## Selecting from crystals of space group Fm-3m by density

There are 13 crystals of space group Fm-3m to choose from. The aim is a density of 1.4 g/cm³, within 0.2 g/cm³. Candidates are calculated one after the other with PBE in VASP 6.6.1. We already know the mean atomic mass of all candidates. It is listed below.

```
candidate    mean atomic mass (u)
CdTe3                         124
HfCl7                          53
TiAl3                          32
W3Mo                          162
In3Cd                         114
Li3Hg                          55
CsO7                           31
Mg                             24
Mg2AlCoC6N6                    18
LiZn3                          51
CaMg2As6                       60
MnCl3                          40
Y3N                            70
```

Earlier results suggest a rule that holds for crystals of space group Fm-3m. Where the mean atomic mass is higher, the density is mostly higher as well. We follow this rule in choosing candidates. We begin with CdTe3. The result is 7.2 g/cm³. The value is too high. A lower mean atomic mass is called for, so Li3Hg comes next (55 u). The result is 5.3 g/cm³. This is too high. The next candidate should have a lower mean atomic mass. We take Mg, with a mean atomic mass of 24 u. It gives 1.4 g/cm³. The search is complete after three runs. This is the crystal sought.